The search looks among 13 crystals of three elements for one with a minimum direct gap of 2.028 eV ± 0.200 eV. Candidates are calculated one by one with LAK in VASP 6.6.1. All calculations used structures relaxed beforehand with HSE06.

The mean atomic mass of each candidate, known beforehand, is listed here.

```
candidate,mean atomic mass (u)
Cd2SnO4 (Pbam),58.2
Ag2SiSe3 (Cmc2_1),80.1
ZrGeO4 (I4_1/a),38.0
ZnGeAs2 (I-42d),72.0
Sc2GaN3 (C2/c),33.6
SrAg2S2 (I4_1/amd),73.5
ZnSnP2 (I-42d),61.5
NbAlO4 (C2/m),30.6
CuInS2 (I-42d),60.6
SiGe6O8 (F-43m),39.5
SiSn6O8 (F-43m),57.9
ZnGeSb2 (I-42d),95.4
BaSiF6 (R-3m),34.9
```

Among crystals of three elements, a higher mean atomic mass has mostly gone with a smaller minimum direct gap in earlier results, and the search uses this as a guide.

First, ZnSnP2 is calculated. Its minimum direct gap is 1.773 eV. Too low. Next is Cd2SnO4, whose mean atomic mass is lower at 58.2 u. Result: 1.427 eV. Against expectation, Cd2SnO4 moves the result away from the target. The mean atomic mass is therefore not the only factor, and further candidates follow. To bring the value up, SiSn6O8 is chosen for its lower mean atomic mass of 57.9 u. It yields 2.107 eV. This value matches the target of 2.028 eV within the tolerance, so the search ends with this crystal.